### Tuning the net spin moment per atom of MnZn (CsCl type) by thickness of a film with (110) faces

This page records a search for the thickness of a film with (110) faces that brings the net spin moment per atom of MnZn (CsCl type) to 1.623 μB (tolerance 0.010 μB), using WC as implemented in FLEUR. The crystal structures used here had previously been relaxed with PBE. The setting may take the values 4.2, 8.5, 12.7 and 17 Å and no others.

The value obtained at 12.7 Å, the starting point, is 1.562 μB. This is below the target. Since a single run does not show which direction to take, a second run is made at 8.5 Å, giving 1.621 μB. The result is within the tolerance, so no further runs are needed. The search required two runs in total.